The maximum zone-centre phonon frequency without LO shift across crystals that contain magnesium: locating a target value

The target is a maximum zone-centre phonon frequency without LO shift of 841.6 cm⁻¹ ± 20.0 cm⁻¹. Among 13 crystals that contain magnesium, candidates are calculated one by one using SevenNet-0+D3(BJ) (SevenNet). From earlier calculations, the candidates have the following mean nearest-neighbour distances:

| candidate | structure | mean nearest-neighbour distance (Å) |
|---|---|---|
| BaMgSe2O7 | Ama2 | 1.86 |
| MgNb2O6 | P2_12_12 | 1.94 |
| MgHf2O5 | Cmcm | 2.02 |
| MgZnIn4O8 | F-43m | 2.08 |
| BaMgAg2P2O8 | P-3m1 | 1.81 |
| Mg3Sb2 | P-3m1 | 2.87 |
| Mg2Zn2CdO5 | R3m | 2.00 |
| Mg5SeS4 | Imm2 | 2.45 |
| MgAlInO4 | Imma | 1.99 |
| Mg2GaAgSe4 | I-42m | 2.49 |
| MgZnCl4 | P2/m | 2.47 |
| Mg2GeSnO6 | R3 | 1.97 |
| MgZnGa4O8 | F-43m | 1.99 |

The selection is guided by earlier results for crystals that contain magnesium: in these, the maximum zone-centre phonon frequency without LO shift mostly falls as the mean nearest-neighbour distance rises. The first calculation, for BaMgAg2P2O8, yields 1084.4 cm⁻¹. This is above the target, so the next candidate has a larger mean nearest-neighbour distance: MgZnIn4O8, with a mean nearest-neighbour distance of 2.08 Å. It gives 577.2 cm⁻¹. A linear estimate in mean nearest-neighbour distance gives about 1.94 Å. The best match left is MgNb2O6 (1.94 Å), with 837.8 cm⁻¹. As this result lies within tolerance of the target value, this crystal is the one sought.